# Setting the band gap of BaPbSO (R3m) by adjusting the strain along [0001] under uniaxial stress

The question here is at which strain along [0001] under uniaxial stress the band gap of BaPbSO (R3m) reaches 1.87 eV, to within 0.01 eV. We answer it with WC calculations in FLEUR. The geometries used here come from an earlier relaxation with PBE. The runs are restricted to -2, -1, 0, +1 and +2 %. No other settings can be used.

Starting at -1 %, the result is 1.80 eV. This is below the target. With only one point, the direction is not yet clear, so we try +1 % next, which gives 1.87 eV. That is within the tolerance, and the search is complete.